Selecting from crystals that contain antimony by effective electron mass

This record asks which of 11 crystals that contain antimony has an effective electron mass of 0.382 mₑ, to within 0.020 mₑ. The effective electron mass is calculated for one candidate at a time with PBEsol in VASP 6.6.1. The table below lists the minimum direct gap of each candidate, taken from earlier calculations.

```
candidate    structure  minimum direct gap (eV)
TaSbO5            Amm2                    1.913
Al2Ga4SbP5          Pm                    0.496
NbPb2SbO6         Pmm2                    1.067
Zn2SbAsO7         C2/m                    1.654
Ga5SbAs2P2        Imm2                    0.433
AlSb          wurtzite                    0.958
In2Sb2Te3S3         Cm                    0.682
B3SbAsP           Imm2                    0.452
KSbO3              R-3                    2.994
Ga5Sb4P            I-4                    0.295
AuSbP2O7            C2                    2.287
```

Among crystals that contain antimony, a larger minimum direct gap has mostly gone with a larger effective electron mass in earlier results. The search used this as a guide.

A first calculation for Ga5SbAs2P2 returns 0.047 mₑ. Too low. Moving to a larger minimum direct gap, the search takes Zn2SbAsO7, at 1.654 eV, which returns 0.262 mₑ. Taking the last two results as points on a straight line places the target at a minimum direct gap near 2.335 eV. With 2.287 eV, AuSbP2O7 is the nearest remaining candidate. It gives 1.168 mₑ. Draw a straight line through the last two results. It reaches the target near a minimum direct gap of 1.738 eV. The closest remaining candidate is TaSbO5 (1.913 eV), and it gives 0.469 mₑ. The search was closed at this point. Its rule, together with the values found so far, narrows the minimum direct gap of the crystal sought to between 1.654 eV and 1.913 eV. None of the candidates still untried lies within that range, and the closest result remains TaSbO5's, at 0.469 mₑ.